Searching crystals of space group P3m1 for a given maximum zone-centre phonon frequency without LO shift

Which of these 10 crystals of space group P3m1 has a maximum zone-centre phonon frequency without LO shift of 437.12 cm⁻¹, within 10.00 cm⁻¹? The maximum zone-centre phonon frequency without LO shift is calculated with r2SCAN+D3(BJ)-ATM in the unnamed plane-wave code, one candidate at a time.

The bulk modulus of each candidate comes from earlier calculations and is collected in the following table.

| candidate | bulk modulus (GPa) |
|---|---|
| GeSeS | 37.40 |
| ScInN2 | 144.52 |
| AlGa2As2P | 80.34 |
| Ga3InTe2Se2 | 25.51 |
| Al3AsP2 | 87.47 |
| Al3Sb2As | 62.26 |
| Ga3InTeSe3 | 26.76 |
| Al2SbAs | 65.46 |
| InBPN | 140.35 |
| Al2InSbP2 | 70.51 |

In earlier results for crystals of space group P3m1, the ones with a higher bulk modulus mostly had a higher maximum zone-centre phonon frequency without LO shift as well. This serves as a guide for the search.

The first crystal calculated is Al3Sb2As. Its maximum zone-centre phonon frequency without LO shift is 367.31 cm⁻¹.

Too low. Moving to a higher bulk modulus, the next choice is AlGa2As2P (80.34 GPa), which yields 436.78 cm⁻¹.

The answer is AlGa2As2P, at 436.78 cm⁻¹. It took two runs to get there.